A crystal with a chosen longitudinal speed of sound among crystals that contain cadmium

The goal here is to find, among 13 crystals that contain cadmium, one with a longitudinal speed of sound of 3.5 km/s, within 0.1 km/s. Candidates were calculated one after another with PET-OMat-S+D3(BJ) in UPET 0.3.1.

We already know the mean atomic mass for all candidates, as shown below.

```
candidate,structure,mean atomic mass (u)
ZnCd2Te3,I-4m2,112.2
Cd4Te3Se,P-43m,113.9
Cd2As3P,C2,80.1
ZnCdSe2,P3m1,83.9
CdHg2S3,Cmc2_1,101.6
Cd6SeS5,P-62m,76.1
ZnCdO2,P3m1,52.4
Cd6Te5Se,P31m,116.0
MgZnCd2Te4,P3m1,103.1
Cd4HgTe3Se2,Imm2,119.1
Ga2CdPbAs4,I-42m,94.8
Cd2SeS,P3m1,84.0
Cd4HgTeSe4,Cm,109.4
```

Within crystals that contain cadmium, the mean atomic mass and the longitudinal speed of sound have mostly moved in opposite directions in earlier results: a higher mean atomic mass, a lower longitudinal speed of sound. That helps decide where to look.

Starting with ZnCdO2, the calculated longitudinal speed of sound is 4.8 km/s.

Too high, so we looked for a higher mean atomic mass. The choice is Cd4HgTeSe4, whose mean atomic mass is 109.4 u, and the result is 3.3 km/s.

A straight-line estimate through the last two results lands at a mean atomic mass of about 101.8 u. Since CdHg2S3, at 101.6 u, is closest among the rest, it was run next and gave 3.4 km/s.

The search is finished: this is the crystal that was sought, found after three runs.